Calculations with PBEsol in the unnamed plane-wave code search 11 crystals that contain barium for a maximum zone-centre phonon frequency without LO shift of 707.0 cm⁻¹, within 30.0 cm⁻¹, one candidate at a time.

For each candidate, earlier calculations already provide the volume per atom. The following table summarises these values.

```
candidate        structure  volume per atom (Å³)
Ba2Ti3PbO9          P4/mmm                12.356
Ba6Pd5O15              R32                14.916
Ba3B2P4         P2_12_12_1                28.242
BaAl2Pb3Bi2O12        I4mm                13.253
BaCl2                P-62m                28.061
BaSn2            CdI2 type                34.337
BaZr2GeO6             Pmm2                14.297
BaCaTi2O6              R3m                12.125
BaZnPdSb2           P4/nmm                24.383
BaSrTa2O6           P4/mmm                13.222
Ba3Au2O6            I4/mmm                16.537
```

Earlier results for crystals that contain barium show that those with a larger volume per atom mostly have a lower maximum zone-centre phonon frequency without LO shift, and this guides the choice of the next candidate.

The first candidate is BaSrTa2O6, and its maximum zone-centre phonon frequency without LO shift is 667.0 cm⁻¹. The result falls short of the target. We turn to a crystal with a smaller volume per atom, BaCaTi2O6 with 12.125 Å³, and obtain 812.2 cm⁻¹. That is too high, so the next candidate has a larger volume per atom: Ba2Ti3PbO9, at 12.356 Å³. It gives 699.1 cm⁻¹. With this result, the search has found the crystal it looks for.